Identifying, among crystals that contain copper, a crystal with a specified density

The search covers 13 crystals that contain copper, of which one with a density of 8.74 g/cm³, to within 0.30 g/cm³, is required. Each candidate is calculated individually with PBEsol in VASP 6.6.1.

Each candidate is listed below with its mean atomic mass, which does not need to be calculated.

```
candidate,structure,mean atomic mass (u)
La2TiCuO6,Fm-3m,48.5
ZnCuAg,Imma,78.9
InCuAgRu,Pmmm,96.8
Zn2InCuSe4,I-42m,78.1
NiCuAgPt,Pmmm,106.3
ZnCuS4,P2_1/c,42.9
Ti2AlCu,P4mm,46.6
Al2Cu2TeS3,C2,50.6
Al3Cu2Ag,P4/mmm,52.7
Cu5Pt,P-3m1,85.5
NiCu4AgBi2,Pm,104.8
LaCuSe2,R-3m,90.1
Co2Cu2N,P4/mmm,51.8
```

For crystals that contain copper, earlier results suggest that a higher mean atomic mass usually accompanies a higher density, and the candidates are chosen with this in mind.

The first calculation, for Al2Cu2TeS3, gives a density of 4.20 g/cm³. Since the value falls short of the target, the next candidate should have a higher mean atomic mass. The choice falls on Cu5Pt (85.5 u), which gives 11.63 g/cm³. On a linear estimate, the target should be met at a mean atomic mass near 71.9 u. Zn2InCuSe4, with a mean atomic mass of 78.1 u, is the nearest of the remaining crystals and gives 5.58 g/cm³. A straight line through the last two results places the target at a mean atomic mass of about 82.0 u. Of the remaining candidates, ZnCuAg comes closest, with 78.9 u, and gives 8.62 g/cm³. This crystal is therefore the one sought, and the search ends.